Goal: a volume per atom of 13.07 Å³ ± 0.01 Å³ for LaYTa2O8 (P2), by varying the strain along [001] under uniaxial stress. Calculations: SevenNet-l3i5+D3(BJ), SevenNet 0.13.0. The calculations can be run at -0.8, 0, +0.8 and +1.6 % and at no other setting.

Start at +1.6 %, which gives 13.16 Å³. Value too high. Since stretching a crystal usually gives it more volume, next: 0 %, giving 13.10 Å³. Drawing a straight line through the last two results gives roughly -0.80 %. The closest setting, -0.8 %, yields 13.07 Å³. This is within the tolerance of the target, so the search ends.